Among 12 crystals of three elements, we look for one with a band gap of 3.67 eV, within 0.10 eV. The band gap is calculated with r2SCAN+D4 using VASP, for one candidate after another. Before these calculations, the structures had been relaxed with another method, PBEsol.

The following table lists the candidates together with their mean atomic mass, which is already known.

<table>
<tr><th>candidate</th><th>structure</th><th>mean atomic mass (u)</th></tr>
<tr><td>NaCu3O2</td><td>R-3m</td><td>40.94</td></tr>
<tr><td>Cu2AgBr3</td><td>I-4m2</td><td>79.11</td></tr>
<tr><td>Sr2HN</td><td>R-3m</td><td>47.56</td></tr>
<tr><td>GaAlSb2</td><td>P3m1</td><td>85.06</td></tr>
<tr><td>In3Cu3Ag4</td><td>Amm2</td><td>96.66</td></tr>
<tr><td>AlBN2</td><td>R3m</td><td>16.45</td></tr>
<tr><td>La2CuO4</td><td>I4/mmm</td><td>57.91</td></tr>
<tr><td>SrZn2Sb2</td><td>P-3m1</td><td>92.38</td></tr>
<tr><td>Mg3CdO4</td><td>Pm-3m</td><td>31.17</td></tr>
<tr><td>Cd4HgSe5</td><td>R3m</td><td>104.51</td></tr>
<tr><td>CsLi3F4</td><td>Pm-3m</td><td>28.72</td></tr>
<tr><td>Cu3AuO2</td><td>R-3m</td><td>69.93</td></tr>
</table>

Since earlier results for crystals of three elements show that a higher mean atomic mass mostly goes with a smaller band gap, we can use the mean atomic mass to guide the choice.

Our first choice is Cd4HgSe5, and its band gap turns out to be 0.52 eV. As the value falls short of the target, a crystal with a lower mean atomic mass is chosen next. This is NaCu3O2, at 40.94 u, and the result is 1.53 eV. Below the target: a lower mean atomic mass is needed, and AlBN2, at 16.45 u, gives 3.69 eV. With this result the search ends: this crystal is the one that was looked for.